A search among crystals that contain oxygen for a chosen formation energy

In this section I look among 10 crystals that contain oxygen for one whose formation energy is −1.10 eV/atom, to within 0.07 eV/atom. Each candidate was calculated in turn with SOGGA11, using VASP 6.6.1.

The following table summarises the mean nearest-neighbour distance of each candidate, taken from calculations carried out earlier.

```
candidate,mean nearest-neighbour distance (Å)
CaAlAsO (P6_3mc),2.0904
RuSbO3 (R3c),2.0676
BaAl2O4 (P6_322),1.9329
CaAlBiO (P6_3mc),2.1824
Ba2Al3GaO8 (P3),1.9365
CaAlPO (P6_3mc),2.0636
BaAlGaO4 (P6_3),1.9450
CrSbO3 (R3c),2.0036
CaAlSbO (P6_3mc),2.1625
Hf3SnO8 (P2),2.0638
```

In earlier results for crystals that contain oxygen, the mean nearest-neighbour distance and the formation energy have mostly risen together, a larger mean nearest-neighbour distance going with a higher formation energy. I follow this trend in picking the next candidate.

1. A first calculation, for RuSbO3, gives −0.48 eV/atom.
2. This is too high, so I turned to a crystal with a smaller mean nearest-neighbour distance: CrSbO3, whose mean nearest-neighbour distance is 2.0036 Å. It gives −1.11 eV/atom.

I stop here, since this crystal meets the target of −1.10 eV/atom.